## Finding a target bulk modulus in crystals of space group P4/nmm

The task is to find, among 14 crystals of space group P4/nmm, a crystal with a bulk modulus of 208.32 GPa, give or take 6.00 GPa. We compute the candidates one by one with MACE-MPA-0 in MACE 0.3.16.

We already have the mean nearest-neighbour distance of every candidate from earlier calculations. The table shows them.

| candidate | mean nearest-neighbour distance (Å) |
|---|---|
| YScN2 | 2.2658 |
| ZrSiSe | 2.7082 |
| Co2Ni | 2.4808 |
| NaGaSi | 2.7421 |
| CrFeAs | 2.4336 |
| ZrSiO | 2.2878 |
| VNiPt | 2.4222 |
| CdCoAs | 2.5365 |
| NaLaSO | 2.5584 |
| TaSiP | 2.5497 |
| PaSb2 | 3.1147 |
| HfTiC2 | 2.1838 |
| ZrSiS | 2.6182 |
| Al4CoNi | 2.4451 |

Earlier results for crystals of space group P4/nmm show that a larger mean nearest-neighbour distance mostly goes with a lower bulk modulus. This guides the choice. First candidate: NaGaSi, with 30.20 GPa. This is too low, so we pick a crystal with a smaller mean nearest-neighbour distance: HfTiC2, at 2.1838 Å. It gives 245.04 GPa. A line through the last two points suggests a mean nearest-neighbour distance of roughly 2.2792 Å. Among those left, ZrSiO is closest at 2.2878 Å and gives 211.92 GPa. That is the crystal we were after. The search ends.